We want the band gap of InN (zinc blende) to come to 0.8 eV, within 0.1 eV, by changing the thickness of a film with (110) faces. Calculations with r2SCAN in VASP show when it does. Only the settings 3.5, 7.1, 10.6 and 14.1 Å are available for runs.

Start with 10.6 Å: the result is 0.6 eV. This is below the target, but one point does not give a direction. A second run at 3.5 Å gives 1.4 eV. The target lies between the results at 3.5 Å and 10.6 Å, so we try 7.1 Å, which lies between them. It gives 0.8 eV. This is within the tolerance, so the search stops here.